We calculate the lattice parameter a of KTi2BiO6 (P4/mmm) with r2SCAN in VASP at several values of the pressure until it equals 3.8428 Å within 0.0030 Å. The search is restricted to the settings 0, 2.5, 5 and 10 GPa.

First, at 0 GPa, the result is 3.9074 Å. Pressure usually shortens the lattice parameters. With the value too high, the search moves to 5 GPa, which gives 3.8720 Å. A straight line through the last two runs reaches the target near 9.1 GPa. The nearest available setting, 10 GPa, gives 3.8409 Å. This is within the tolerance of the target, so the search ends.